The runs below search 13 crystals of four elements for one whose mean nearest-neighbour distance is 2.239 Å, allowing 0.030 Å either way. Each run covers one candidate and uses optB88-vdW in SIESTA 5.4.2. For every candidate, the mean atomic mass is already known. It is given in the following table.

```
candidate,mean atomic mass (u)
Cu2HgSiO4 (Pmn2_1),52.5
Zn4CdSe2S3 (R3m),62.8
SnPbCO (P3m1),88.5
AlGaIn4P6 (P3m1),61.8
Sr2LaRuO6 (R-3),51.1
Si4Ge2PbC3 (R3m),50.1
Cd5TeSe2S2 (I-4m2),91.2
VAl2SbO8 (P3m1),29.6
K2Sr3La2O7 (Immm),52.2
LuYAl2O6 (P-3m1),41.4
Ti2SeSO (P-6m2),44.6
ZnGa4CdO8 (F-43m),41.8
Zn2GaPN4 (I-4),35.9
```

Among crystals of four elements, earlier results suggest that a higher mean atomic mass mostly goes with a larger mean nearest-neighbour distance. The search uses this to choose the next candidate. For the first candidate, Cu2HgSiO4, the calculation gives 1.831 Å. The last result is too low, so a crystal with a higher mean atomic mass is next: SnPbCO, whose mean atomic mass is 88.5 u. It gives 2.259 Å. The search stops here, since this crystal is the one that was looked for.